# Which of the crystals of space group I-4 has the wanted band gap

Target: a band gap of 0.20 eV, within 0.05 eV. Candidates: 9 crystals of space group I-4. Each is calculated in turn with WC in Quantum ESPRESSO 7.5. The calculations use structures relaxed beforehand with HSE06. The mean atomic mass of each candidate is already known:

```
candidate    mean atomic mass (u)
SiGeO4                       27.5
CuAgHgSiS4                   66.0
Cu2ZnSnS4                    54.9
MgCuAgSiS4                   44.0
ZnCuAgSnS4                   60.5
ZnCuAgSiS4                   49.1
ZnAg2SnS4                    66.0
CuAgHgSiTe4                 113.8
Cd2SiGeP4                    56.2
```

For crystals of space group I-4, earlier results indicate that the band gap is mostly smaller where the mean atomic mass is higher. The search uses this to decide which candidate to try. The search starts with MgCuAgSiS4. The result is 1.37 eV. The result is above the target. ZnCuAgSnS4 has a higher mean atomic mass (60.5 u) and is tried next. It gives 0.19 eV. This crystal meets the target. Done.